Which of the crystals that contain nickel has the wanted transverse speed of sound

Task: among 15 crystals that contain nickel, find one with a transverse speed of sound of 4.05 km/s, within 0.05 km/s. The transverse speed of sound is calculated one candidate at a time with r2SCAN in VASP.

Below, the volume per atom of each candidate, taken from earlier calculations.

| candidate | structure | volume per atom (Å³) |
|---|---|---|
| ScNi3 | Cu3Au type | 12.447 |
| Al2InNi3 | P-3m1 | 12.967 |
| Al3Ni4Sn | Im-3m | 12.681 |
| YNiSb | half-Heusler | 21.166 |
| Al2NiRu | Heusler | 12.515 |
| Fe3Ni | Fm-3m | 11.574 |
| NiPd | P4/mmm | 12.937 |
| NiRu | P4/mmm | 12.076 |
| Ni2SiGe3 | Pn-3m | 14.700 |
| NiPd2Sn | P4/mmm | 15.005 |
| Ni3Sb | Cu3Au type | 12.603 |
| NiF2 | P4_2/mnm | 11.011 |
| BeNi | CsCl type | 8.680 |
| AlNiCuIr | Pmmm | 12.348 |
| ScNiBi | half-Heusler | 20.016 |

Among crystals that contain nickel, those with a larger volume per atom mostly have a lower transverse speed of sound, according to earlier results. The choice follows that.

ScNi3 comes first, with a transverse speed of sound of 3.26 km/s.

Too low. A crystal with a smaller volume per atom comes next: BeNi, at 8.680 Å³. It gives 4.02 km/s.

That matches 4.05 km/s within the tolerance, so this is the crystal.